For KScRu2O6 (P4/mmm) we are looking for the pressure that gives a volume per atom of 10.97 Å³, with a tolerance of 0.03 Å³. The calculations use PBEsol in Quantum ESPRESSO 7.5. The list of possible settings is short: 0, 3, 6 and 12 GPa. Nothing outside that list can be run.

At 0 GPa, our first calculation comes out at 11.30 Å³.
The value so far is too high. We know that pressure lowers the volume per atom, so the next setting should be on the side this points to. That is 3 GPa, and it gives 11.13 Å³.
The linear estimate from the last two runs is about 5.8 GPa. We take 6 GPa, the nearest setting we have, which gives 10.98 Å³.
That is within the tolerance, and the search stops after three runs.